Among 9 crystals of space group R3m, we seek one with a maximum zone-centre phonon frequency without LO shift of 305.48 cm⁻¹ to within 20.00 cm⁻¹, calculating the maximum zone-centre phonon frequency without LO shift with PBEsol in the unnamed plane-wave code for one candidate at a time.

For each candidate, the bulk modulus is already available from earlier calculations and is reported below.

```
candidate	bulk modulus (GPa)
GaAlN2	153.2
ZrSn2N4	186.2
InBP2	86.4
InHgPSe	58.7
Zn3BeSeS3	78.9
AlIn4Sb5	44.4
ZnCdO2	117.6
MgBe3SeS3	77.9
Ga4In3P7	74.8
```

The choice of candidates is guided by the observation, from earlier results for crystals of space group R3m, that a higher bulk modulus tends to coincide with a higher maximum zone-centre phonon frequency without LO shift.

1. The search starts with ZrSn2N4, yielding 765.91 cm⁻¹.
2. The result is above the target, so Ga4In3P7, with a lower bulk modulus of 74.8 GPa, is calculated next and gives 376.38 cm⁻¹.
3. A linear estimate based on the two latest results gives a bulk modulus of about 54.5 GPa. The closest remaining crystal, InHgPSe (58.7 GPa), yields 300.89 cm⁻¹.

The result agrees with 305.48 cm⁻¹ within the tolerance, so this crystal is the one sought.